# Setting the maximum zone-centre phonon frequency without LO shift of BaTiO3 (P4mm) by varying the biaxial strain in the (100) plane

The aim here is to find the biaxial strain in the (100) plane at which the maximum zone-centre phonon frequency without LO shift of BaTiO3 (P4mm) comes to 566.8 cm⁻¹, within 1.0 cm⁻¹. Each step is an r2SCAN calculation run in the unnamed code. Since calculations could be done at -1, -0.5, 0, +0.5 and +1 % only, the question must be answered among these values.

The search opens with a run at -1 %, which gives 542.0 cm⁻¹. The first run used a setting at the end of the available range, and its result was too low. Only settings on one side therefore remain, and the next to try is 0 %, which gives 551.6 cm⁻¹.

From a straight line through the two latest points, the target should lie at roughly +1.58 %. A run at +1 %, the nearest setting to this, yields 567.1 cm⁻¹. This is within the tolerance, so the search ends here.